We are looking for a crystal with a work function of 4.37 eV, give or take 0.09 eV, among 9 films that contain sulfur. Each candidate is calculated in turn with PBEsol, using VASP 6.6.1. From earlier work, the mean nearest-neighbour distance of each candidate is as follows.

```
candidate      crystal structure                    film  mean nearest-neighbour distance (Å)
Sn7Se5S2(100)               C2/m                   8.4 Å                                 2.72
CsCoCuS2(100)              I-4m2                   3.8 Å                                 2.38
LuS(110)               rock salt                  11.3 Å                                 2.62
VS(001)                     Pnma                   8.6 Å                                 2.26
Ni3S2O(001)                    –  14 Å, O at the surface                                 2.09
V2Te2S(11-20)              P-6m2                   3.8 Å                                 2.47
CeS(110)               rock salt                  11.9 Å                                 2.76
PdSeS(010)                Pca2_1                   5.7 Å                                 2.24
Ni3S2(0001)                  R32                  11.7 Å                                 2.20
```

As a guide: in earlier results for films that contain sulfur, a larger mean nearest-neighbour distance usually came with a smaller work function.

The first candidate is V2Te2S(11-20), and its work function comes out as 5.07 eV. Too high. Moving to a larger mean nearest-neighbour distance, we try Sn7Se5S2(100) (2.72 Å), which gives 4.62 eV. That is too high, so a crystal with a larger mean nearest-neighbour distance is next: CeS(110), whose mean nearest-neighbour distance is 2.76 Å. It gives 2.45 eV. No match found over three runs. The search rule, taken with the results to date, points to a mean nearest-neighbour distance between 2.72 Å and 2.76 Å for the crystal we are after. None of the candidates not yet tried lies in that interval. The closest was Sn7Se5S2(100), at 4.62 eV.